**Locating a given volume per atom among crystals of space group Fm-3m that contain fluorine**

Out of 9 crystals of space group Fm-3m that contain fluorine, the search looks for one with a volume per atom of 15.039 Å³ ± 0.200 Å³. Each candidate is calculated in turn with PET-OMat-S in UPET. The mean atomic mass of each candidate is already known and is listed below.

| candidate | mean atomic mass (u) |
|---|---|
| Rb2InAgF6 | 51 |
| K3FeF6 | 29 |
| Rb2KGaF6 | 39 |
| Rb2KAlF6 | 35 |
| MgZrF6 | 29 |
| Rb2KScF6 | 37 |
| TiCoF6 | 28 |
| YF3 | 36 |
| Rb2KInF6 | 44 |

For crystals of space group Fm-3m that contain fluorine, earlier results indicate that mean atomic mass and volume per atom mostly rise together. Candidates with a higher mean atomic mass are therefore expected to have a larger volume per atom. The first calculation, for Rb2KGaF6, yields 18.056 Å³. To bring the result down, a crystal with a lower mean atomic mass is chosen, namely K3FeF6 at 29 u, and it yields 17.783 Å³. As the result exceeds the target, the next candidate should have a lower mean atomic mass. TiCoF6, with 28 u, yields 15.128 Å³. This value lies within the tolerance, which identifies the crystal sought. The search stops after three runs.